The target was a defect formation energy of 1.516 eV, within 0.060 eV, among 9 nickel vacancies. Calculations used r2SCAN+rVV10 in the unnamed code, one candidate at a time. Each candidate's outward shift of the neighbours, as obtained in earlier calculations, is given in the following table.

| candidate | crystal structure | defect | mean outward shift of neighbours (Å) |
|---|---|---|---|
| CaNi3O4 | Pm-3n | Ni vacancy, cell of 31 atoms | 0.14 |
| SrGa2NiPt | P4/nmm | Ni vacancy, cell of 29 atoms | -0.09 |
| LiNi2P2 | I4/mmm | Ni vacancy, cell of 24 atoms | -0.05 |
| NiPtSi2 | Pmc2_1 | Ni vacancy, cell of 31 atoms | -0.06 |
| Zr3Ni3Sb4 | I-43d | Ni vacancy, cell of 39 atoms | -0.06 |
| Ni3S4 | Fd-3m | Ni vacancy (4-fold site), cell of 27 atoms | 0.04 |
| KNiF3 | cubic perovskite | Ni vacancy, cell of 39 atoms | 0.18 |
| Ni4CuAuSn2 | R-3m | Ni vacancy (next to 1 Au, 3 Cu, 6 Ni and 4 Sn), cell of 31 atoms | -0.02 |
| Ni2Cu7 | P-31m | Ni vacancy, cell of 26 atoms | -0.02 |

The search drew on earlier results for nickel vacancies, in which a larger outward shift of the neighbours mostly coincided with a higher defect formation energy. The first calculation, for the Ni vacancy in SrGa2NiPt, returned 0.497 eV. Too low. A larger outward shift of the neighbours was sought, and the Ni vacancy in Ni4CuAuSn2, at -0.02 Å, gave -0.006 eV. The result for the Ni vacancy in Ni4CuAuSn2 moved away from the target, against the rule of thumb, so the outward shift of the neighbours was not all that counted. The search continued. Since the value fell short of the target, the Ni vacancy in CaNi3O4 was chosen for its larger outward shift of the neighbours of 0.14 Å. Its result was 1.738 eV. Above target, so the search moved to a smaller outward shift of the neighbours: the Ni vacancy in Ni3S4 (0.04 Å) gave 1.531 eV. With this result inside the tolerance, the crystal was identified and no further candidates were examined. The search used four runs.